We searched 9 crystals of two elements for a crystal whose elastic constant C33 equals 210 GPa to within 7 GPa, calculating one candidate at a time with HISS in the unnamed code. Values of the volume per atom from earlier calculations are given for all candidates in the table that follows.

```
candidate,structure,volume per atom (Å³)
ScCu,CsCl type,17.4
ScCo,CsCl type,14.8
V2W,I4/mmm,13.8
Lu2C,R-3m,20.9
ZnS,wurtzite,19.6
MgS,wurtzite,22.5
TaPd,P4/nmm,16.2
Pt3Re,I4/mmm,14.6
Y2C,R-3m,23.1
```

Earlier results for crystals of two elements showed that those with a larger volume per atom mostly had a lower elastic constant C33. This guided the choice of candidates.

The first candidate was TaPd, for which the elastic constant C33 came out as 304 GPa.

Since the value exceeded the target, the next candidate had a larger volume per atom. This was ZnS (19.6 Å³), which gave 157 GPa.

The straight line through the previous two results reached the target at a volume per atom of about 18.4 Å³. Among those left, ScCu was nearest, at 17.4 Å³, and its result was 165 GPa.

No further candidate was calculated. Taken together, the results and the search rule indicated volume per atom between 16.2 Å³ and 17.4 Å³ for the wanted crystal, yet no untried candidate had a value there. Of all the results, that of ScCu came closest, with 165 GPa.